## Selecting among crystals of four elements by mean nearest-neighbour distance

Task: find which of 15 crystals of four elements has a mean nearest-neighbour distance of 2.296 Å, within 0.030 Å. Mean nearest-neighbour distance is calculated one candidate at a time with PBEsol in VASP 6.6.1. Each candidate's mean atomic mass is known in advance:

\begin{tabular}{lrr}
\hline
candidate & structure & mean atomic mass (u) \\
\hline
Li2PbBiN & P4mm & 89 \\
Zr2NbSiC4 & P3m1 & 44 \\
GaIn3As2P2 & Pmm2 & 78 \\
La4Zr2SiO12 & R-3 & 50 \\
ScGaIn4N6 & C2/m & 55 \\
AlIn4BP6 & P3m1 & 57 \\
TiMoSnC & Pmm2 & 69 \\
Lu2GaInSe6 & P-6m2 & 101 \\
Ti2V2Si3Ge & Pmm2 & 44 \\
BaTiB2O6 & R-3 & 30 \\
TiNbPb2O6 & Pmm2 & 65 \\
Ca2ZrTiO6 & R3m & 32 \\
Zr2Nb3C2N3 & R3m & 53 \\
Ba2TiMnO6 & P4/mmm & 47 \\
NdCN2F & Cmcm & 41 \\
\hline
\end{tabular}

Earlier results for crystals of four elements show that those with a higher mean atomic mass mostly have a larger mean nearest-neighbour distance. This guides the choice of the next candidate.

Starting with La4Zr2SiO12, the calculated mean nearest-neighbour distance is 2.032 Å. TiMoSnC follows, chosen for its higher mean atomic mass of 69 u. Result: 2.200 Å. The last two results, joined by a straight line, point to a mean atomic mass of about 80 u. Next is GaIn3As2P2 (78 u): 2.515 Å. The search rule, applied to the data collected, narrows the required mean atomic mass to between 69 u and 78 u. None of the candidates still untested lies inside these limits. TiMoSnC came closest, with 2.200 Å. The search is therefore stopped without a crystal that meets the target of 2.296 Å.